# Selecting from crystals that contain terbium by volume per atom

Which of 14 crystals that contain terbium has a volume per atom of 10.4 Å³ within 0.5 Å³? Volume per atom is calculated one candidate at a time with PBE in VASP. Already known mean atomic mass per candidate:

\begin{tabular}{lrr}
\hline
candidate & structure & mean atomic mass (u) \\
\hline
TbCoSn & Pnma & 112 \\
Tb3Ni2Bi2Sb & P6\_3/mmc & 142 \\
Tb2Ga3Co14 & R3m & 71 \\
SrTb2Fe6As6 & Immm & 79 \\
TbCrFe9Mo2 & Imm2 & 70 \\
Tb2Co21B6 & Fm-3m & 56 \\
SmTbNi17 & R3m & 69 \\
TbCr4In8 & Fmm2 & 99 \\
Tb6GaCo2 & Immm & 127 \\
Tb2Ni3Si5 & Ibam & 63 \\
TbTmCd2Ni8 & R3m & 85 \\
Tb3MnNi3 & P2\_1/m & 101 \\
Tb3Cr3Ag & Pnma & 106 \\
Tb2MnGe2 & C2/m & 104 \\
\hline
\end{tabular}

Previous results for crystals that contain terbium mostly pair a higher mean atomic mass with a larger volume per atom, and candidates are chosen accordingly.

Candidate 1 is Tb6GaCo2, with a volume per atom of 24.5 Å³. Above the target, so a lower mean atomic mass is tried next. Tb2Co21B6, at 56 u, gives 10.5 Å³. Close enough to 10.4 Å³, so this is the crystal sought.